Finding a crystal with a set net spin moment per atom among crystals that contain cobalt

Which of 11 crystals that contain cobalt had a net spin moment per atom of 0.415 μB, within 0.060 μB? We calculated one candidate after another with r2SCAN in VASP 6.6.1. The geometries used here came from an earlier relaxation with PBE. From earlier calculations, the candidates had the following values of density of states near the Fermi level:

```
candidate	structure	DOS within 0.2 eV of the Fermi level (states/eV per atom)
Co2NiIr	Pmmm	1.01
CoAg	R-3m	0.53
Co6WMo	P-6m2	0.64
CoNi2Pt3Si3	P3m1	0.41
Ti2Nb2Co5Ni	P4/mmm	0.85
Co2Pt4Ge3	Amm2	0.34
CoCuC2	Amm2	0.47
FeCo3	P4/mmm	0.71
YCoPb5	P4/mmm	0.52
Ba2CoNiSe4	P4mm	0.57
CoRu	Cmmm	0.99
```

For crystals that contain cobalt, a higher density of states near the Fermi level had mostly come with a larger net spin moment per atom in earlier results, so the search followed that trend. The net spin moment per atom of Co2Pt4Ge3, the first candidate, was 0.280 μB. This was too low, so the next candidate had a higher density of states near the Fermi level: CoNi2Pt3Si3, at 0.41 states/eV per atom. It gave 0.231 μB. For CoNi2Pt3Si3, the value went the wrong way, which showed that the density of states near the Fermi level was not the only factor. We carried on. Since the result was too low, we chose YCoPb5, with a higher density of states near the Fermi level of 0.52 states/eV per atom. It gave 0.176 μB. The result for YCoPb5 moved away from the target, against the rule of thumb, so the density of states near the Fermi level was not all that counted. The search went on. To bring the value up, we picked Co6WMo, with a higher density of states near the Fermi level of 0.64 states/eV per atom, and obtained 0.449 μB. This was the crystal being looked for, and the search ended there.